The question is which thickness of a hydrogen-capped film with (11-20) faces brings the electron affinity of Si2GeSn (R3m) to 3.12 eV, within 0.03 eV. Each run uses r2SCAN in the unnamed code. Runs can be made at 4.1, 6.2, 8.3 and 10.3 Å and at no other settings.

Run one: 8.3 Å, with 3.27 eV.
This is above the target. To find the direction, a second run follows at 6.2 Å, giving 3.14 eV.
That meets the target of 3.12 eV within tolerance. The search stops here, after two runs.